Which of 11 crystals of space group I2_12_12_1 has a bulk modulus of 71.17 GPa? A deviation of up to 6.00 GPa is accepted. The bulk modulus is computed with PET-OMat-S in UPET, for one crystal after another. Earlier calculations provide the starting data. The table lists the volume per atom for each candidate.

| candidate | volume per atom (Å³) |
|---|---|
| ZnAlPdPt5 | 15.049 |
| SiGeSn2 | 28.683 |
| MgSnAsP | 27.022 |
| MgSnBiP | 31.232 |
| InAgAsCl | 30.129 |
| InCuPI | 27.762 |
| MgPbAsP | 28.603 |
| CoNi5CuPt | 11.577 |
| AlGa3Sb2P2 | 25.223 |
| AlCuTeS | 23.020 |
| AlGaAsN | 16.301 |

The choice of candidates is guided by earlier results for crystals of space group I2_12_12_1. In these, the bulk modulus is mostly lower when the volume per atom is larger.

The first calculation is for ZnAlPdPt5. The bulk modulus is 193.26 GPa.

Since the value is too high, the next crystal needs a larger volume per atom. MgPbAsP has a volume per atom of 28.603 Å³. Its calculated value is 42.28 GPa.

A straight line through the last two results puts the target at a volume per atom of about 26.009 Å³. Among the remaining candidates, AlGa3Sb2P2 comes nearest, at 25.223 Å³. It gives 57.29 GPa.

From the two latest results, a linear estimate puts the target at a volume per atom of 22.097 Å³. The next candidate is AlCuTeS, whose volume per atom is 23.020 Å³. The calculation gives 60.43 GPa.

Fitting a straight line to the last two results gives a volume per atom of about 15.485 Å³. Of the candidates left, AlGaAsN is closest, with 16.301 Å³. It yields 101.46 GPa.

No crystal meeting the target of 71.17 GPa was found. The search rule and the computed results narrow the volume per atom to the range from 16.301 Å³ to 23.020 Å³. None of the candidates not yet computed lies within that range. The closest computed value was 60.43 GPa, for AlCuTeS.